At which biaxial strain in the (10-10) plane does the density of ZnS (P6_3mc) reach 4.153 g/cm³, within 0.010 g/cm³? Runs with HSE06 in VASP answer this. The choice is limited to -2, -1, 0, +1 and +2 %, since calculations are possible at these settings and at no others.

The search begins at 0 %, with a result of 4.061 g/cm³. It is known that stretching a crystal usually lowers its density. Because the current value is too low, the next run used -2 % and obtained 4.159 g/cm³.

That result is within the tolerance, and the search stops after two runs. By interpolation between runs, the exact value 4.153 g/cm³ corresponds to about -1.88 %.